Target: a density of 4.157 g/cm³ for TiSiO4 (I4_1md), within 0.005 g/cm³. The pressure is varied, and each run is calculated with PET-OMat-S in UPET. Calculations are available only at 0, 1.5, 3, 4.5 and 6 GPa.

A first run at 6 GPa gives 4.252 g/cm³. As the value is too high and pressure raises the density, the next run uses 3 GPa. The result is 4.200 g/cm³. The last two runs, joined by a straight line, point to about 0.5 GPa. The nearest setting, 0 GPa, gives 4.146 g/cm³. The results at 0 GPa and 3 GPa bracket the target. A run at 1.5 GPa, between them, gives 4.173 g/cm³. With the target of 4.157 g/cm³ falling between the results for the neighbouring settings 0 GPa and 1.5 GPa, and neither within tolerance, the search ends without a match. The best available setting is 0 GPa, giving 4.146 g/cm³. The target would be reached at about 0.6 GPa on a straight line between the two.